Tuning the maximum atomic spin moment of LuFe6Si3Ge3 (P-6m2) through the strain along [0001] under uniaxial stress

The aim is to find the strain along [0001] under uniaxial stress at which the maximum atomic spin moment of LuFe6Si3Ge3 (P-6m2) reaches 1.211 μB within 0.010 μB. Each run uses PBE in VASP 6.6.1. Before these calculations, the structures were relaxed with PBEsol. Only the settings 0, +0.8, +1.6 and +2.4 % are available for calculation.

The first run, at +2.4 %, gives 1.401 μB. A value that is too high at the end of the range leaves only one direction open. This was the case for the first run. The next run used +1.6 %. The calculation gave 1.348 μB.

From a straight line through the last two results, the target lies at about −0.47 %. The next run is at 0 % and gives 1.209 μB. This is within the tolerance. The search is complete.